The maximum zone-centre vibration frequency of ZnTe (zinc blende) is to be brought to 469.95 cm⁻¹, within 10.00 cm⁻¹, by adjusting the share of Zn replaced by Be. Each setting is calculated with PBEsol using VASP. Calculations are available only at the following settings: 0, 25, 50, 75 and 100 %.

A first calculation at 75 % gives 501.42 cm⁻¹. The value is too high. As a single run gives no direction, a second is made at 25 %, giving 429.38 cm⁻¹.

A linear estimate based on the last two runs gives about 53 %. Taking the nearest available setting, 50 %, the result is 471.93 cm⁻¹. This is within the tolerance, and the search ends after three runs.